Among 9 crystals that contain lead, we look for one whose maximum zone-centre phonon frequency without LO shift is 715.1 cm⁻¹, to within 20.0 cm⁻¹. Each candidate is calculated separately with MACE-MPA-0, using MACE. For every candidate the mean atomic mass is known in advance, as listed below.

```
candidate                  mean atomic mass (u)
MnCo2Pb (Heusler)                          95.0
CsPbF3 (cubic perovskite)                  79.4
YPbPO (P4/mmm)                             85.8
Ge3PbO8 (C2/m)                             46.1
ZrSnPb2O6 (R3m)                            72.0
MgZnPbN2 (P2/c)                            65.0
Si10GePb (Cm)                              46.7
SiPb2O4 (I4/mmm)                           72.4
ZnPbS2 (P3m1)                              84.2
```

For crystals that contain lead, earlier results suggest a simple trend: the mean atomic mass and the maximum zone-centre phonon frequency without LO shift tend to move in opposite directions, so a higher mean atomic mass mostly means a lower maximum zone-centre phonon frequency without LO shift. We let this trend guide the search. We begin with MgZnPbN2, which gives 498.6 cm⁻¹. We are below the target, and a crystal with a lower mean atomic mass comes next: Si10GePb, at 46.7 u. Its result is 440.2 cm⁻¹. This result for Si10GePb lies further from the target, which the rule of thumb did not predict. So the mean atomic mass is only part of the picture, and we carry on. Since the value is too low, the next candidate should have a lower mean atomic mass. We take Ge3PbO8, with 46.1 u, which gives 704.6 cm⁻¹. With this, the target of 715.1 cm⁻¹ is met, and the search among the crystals ends.